### Search for the uniaxial strain along z that yields a specified band gap in SnO2 (rutile)

The uniaxial strain along z at which the band gap of SnO2 (rutile) reaches 1.17 eV, within 0.02 eV, is determined from calculations with PBEsol in the unnamed code. The set of settings for which runs are possible is limited to -3, -2.4, -1.8, -1.2, -0.6 and 0 %.

The first calculation, at -0.6 %, gives 1.00 eV. With the value too low and the direction of change not yet known, a second setting, -2.4 %, is tried. This gives 1.25 eV. The straight line through the two latest values crosses the target at roughly -1.82 %. Accordingly, -1.8 % is chosen as the nearest available setting, and 1.17 eV is obtained. This is within the tolerance of the target, 1.17 eV, and the search was ended after three runs.